At which share of Ti replaced by Al does the volume per atom of TiB2 (P6/mmm) reach 8.484 Å³, within 0.002 Å³? We answer this with r2SCAN calculations in VASP 6.6.1. The search is limited to the settings 0, 33.3, 66.7 and 100 %.

We start at 33.3 % and obtain 8.489 Å³. The value lies above the target. A single run gives no direction, so we try 0 % next and obtain 8.538 Å³. We turn back and run at 66.7 %, on the other side, which gives 8.481 Å³. Both neighbouring settings, 33.3 % and 66.7 %, miss the tolerance, although their results lie on either side of the target of 8.484 Å³. Of the two, 66.7 % is closer, with 8.481 Å³. A linear estimate puts the target at about 54 %.